Locating a target minimum direct gap among crystals of two elements

Suppose we need a crystal with a minimum direct gap of 2.967 eV, within 0.200 eV, from a set of 10 crystals of two elements. Calculations with r2SCAN+D3(BJ) in GPAW 26.7.0 are done for one candidate after another. The crystal structures had been relaxed beforehand with PBEsol. Below we list the mean atomic mass of all candidates, which is already known.

| candidate | structure | mean atomic mass (u) |
|---|---|---|
| Ga2O3 | R-3c | 37.5 |
| NaCl | rock salt | 29.2 |
| ZnO | rock salt | 40.7 |
| KCl | rock salt | 37.3 |
| RbCl | rock salt | 60.5 |
| CsCl | rock salt | 84.2 |
| SiO2 | rutile | 20.0 |
| Mg3Bi2 | P-3m1 | 98.2 |
| CsBr | CsCl type | 106.4 |
| Si2Sn | P3m1 | 58.3 |

The choice is guided by a trend seen in earlier results for crystals of two elements: a higher mean atomic mass mostly comes with a smaller minimum direct gap.

1. The first candidate is Ga2O3, and its minimum direct gap comes out as 3.639 eV.
2. Since the result is too high, we move to ZnO, whose mean atomic mass of 40.7 u is higher. Its result is 2.988 eV.

This is the crystal that was sought, so the search ends here.